Volume per atom of Ge4Sn (R3m) tuned by biaxial strain in the (010) plane

Task: find the biaxial strain in the (010) plane at which the volume per atom of Ge4Sn (R3m) reached 26.0 Å³, within 0.1 Å³. Calculations were run with PBE in CP2K 2026.2. Runs were possible only at -1.2, 0, +1.2 and +2.4 %.

Run 1 was made at 0 % and gave 26.5 Å³. Since the value was too high and stretching a crystal usually gives it more volume, the setting was moved to -1.2 %. That run gave 26.0 Å³. This result was close enough to the target of 26.0 Å³, within the tolerance, and the search was finished.